Using VASP 6.6.1 with HSE06, 15 point defects in crystals that contain oxygen are screened one at a time for a maximum gap near the Fermi level of 3.8 eV, within 0.2 eV.

From earlier calculations, the change in volume per atom of each candidate is:

| candidate | crystal structure | defect | change in volume (%) |
|---|---|---|---|
| Bi2TeO2 | I4/mmm | 25% Sb | -0.56 |
| AlAgO2 | P6_3/mmc | Pb-doped, cell of 32 atoms | 6.76 |
| ZnO | zinc blende | 25% H | 1.08 |
| CuScO2 | P6_3/mmc | Y-doped, cell of 32 atoms | 2.36 |
| Ba3V2O8 | R-3m | 12.5% P | 16.21 |
| Y2Si2O7 | C2/m | 25% Sc | -3.10 |
| GeO2 | rutile | 25% Pb | 12.06 |
| YGaO3 | P6_3cm | Al-doped, cell of 30 atoms | -0.89 |
| SnO2 | Pa-3 | Te-doped, cell of 24 atoms | 2.15 |
| InAgO2 | R-3m | Hg-doped, cell of 28 atoms | 1.20 |
| Al2O3 | R-3c | Cu-doped, cell of 40 atoms | 0.69 |
| ZrO2 | P4_2/nmc | Mo-doped, cell of 24 atoms | -2.05 |
| MgO | rock salt | Be-doped, cell of 54 atoms | -0.46 |
| TaInO4 | P2/c | Zn-doped, cell of 24 atoms | -1.30 |
| SiO2 | rutile | 25% Se | 11.70 |

Within point defects in crystals that contain oxygen, the change in volume per atom and the maximum gap near the Fermi level have tended to move in opposite directions: those with a larger change in volume per atom mostly have a smaller maximum gap near the Fermi level. This informs the choice.

A first calculation for Pb-doped AlAgO2 returns 1.6 eV. Since the result falls short, Be-doped MgO is chosen for its smaller change in volume per atom of -0.46 %. Result: 6.4 eV. Drawing a straight line through the last two points places the target near a change in volume per atom of 3.45 %. Y-doped CuScO2 (2.36 %) is nearest among those left and gives 3.7 eV. The crystal meets the requirement, so no further candidates are checked. Total: three runs.